Searching among crystals that contain magnesium for a prescribed bulk modulus

Which of 15 crystals that contain magnesium has a bulk modulus of 65 GPa, within 4 GPa, is examined here with MACE-MPA-0 in MACE, the bulk modulus being calculated for one candidate at a time.

The formation energy of each candidate, known from earlier calculations, is listed in the following table.

| candidate | formation energy (eV/atom) |
|---|---|
| MgCdSeS (Pmm2) | -0.979 |
| Ba2Mg (I4/mcm) | 0.011 |
| Mg3CdO4 (P-43m) | -2.324 |
| MgCr2Se4 (spinel) | -0.729 |
| Mg2Cu3O5 (Imm2) | -1.404 |
| LiMg2Ag3 (P-3m1) | -0.247 |
| MgZn4SeS4 (R3m) | -0.905 |
| MgAl10In (C2/m) | 0.050 |
| Mg2ZrHfO6 (R3) | -3.268 |
| LaMg2Al3 (P6/mmm) | -0.203 |
| Mg2TiGeO6 (R3) | -2.673 |
| Y2Mg3Sb4 (P-43m) | -0.447 |
| CaMgHf2P4 (P4/mmm) | -0.955 |
| Mg2ZnCdCu2O6 (Cm) | -1.511 |
| Mg4ZnCdAs4 (Pm) | -0.444 |

For crystals that contain magnesium, it is known from earlier results that the bulk modulus is mostly lower where the formation energy is higher. This relation served as a guide in the search.

Calculation of Mg3CdO4 as the first candidate yields 94 GPa. To lower the result, a crystal with a higher formation energy is selected: Mg2ZnCdCu2O6 (-1.511 eV/atom). Its calculation yields 110 GPa. Against the expected trend, Mg2ZnCdCu2O6 gives a value further from the target. Evidently the formation energy is not the sole factor, and further candidates are examined. To lower the result, a crystal with a higher formation energy is selected: Mg4ZnCdAs4 (-0.444 eV/atom). Its calculation yields 45 GPa. A linear estimate from the two most recent results suggests a formation energy of roughly -0.772 eV/atom. The closest candidate left is MgCr2Se4, at -0.729 eV/atom, which yields 65 GPa. This crystal is therefore the one that was sought, and the search was concluded after four runs.